Among carbon-doped crystals that contain phosphorus: which crystal has the substitution energy we need

Which of 9 carbon-doped crystals that contain phosphorus has a substitution energy of 2.83 eV, within 0.09 eV? We calculate the substitution energy with PBEsol in the unnamed code, one candidate at a time.

Earlier calculations give the distance to the site's neighbours of each candidate. Here they are.

```
candidate,crystal structure,defect,mean distance to neighbours (Å)
K4PCl,R-3m,"C-doped, cell of 24 atoms",3.0872
Hg2SiGeP4,I-4,"C-doped, cell of 40 atoms",2.0741
Al4Ga4As3P5,Cm,"C-doped, cell of 32 atoms",2.0261
Na4HgP2,R-3m,"C-doped, cell of 28 atoms",2.0558
Ga3In4AsP6,Cm,"C-doped, cell of 28 atoms",2.1234
BaMn2P2,I4/mmm,"C-doped, cell of 25 atoms",1.9054
AlGaSbP,R3m,"C-doped, cell of 28 atoms",2.0435
AlGa5P6,C222,"C-doped, cell of 24 atoms",2.0194
Nb4As3P,Cm,"C-doped, cell of 48 atoms",2.3893
```

To choose, we use what earlier results show for carbon-doped crystals that contain phosphorus. Those with a larger distance to the site's neighbours mostly have a higher substitution energy as well.

Our first calculation is for C-doped Na4HgP2. It gives 4.54 eV.

The result is too high. We move to a smaller distance to the site's neighbours and take C-doped BaMn2P2 (1.9054 Å). It gives 1.91 eV.

The linear estimate from the last two results is a distance to the site's neighbours of about 1.9580 Å. C-doped AlGa5P6, at 2.0194 Å, is the nearest one left. Its result is 2.80 eV.

That is close enough to 2.83 eV. This crystal is the one we wanted.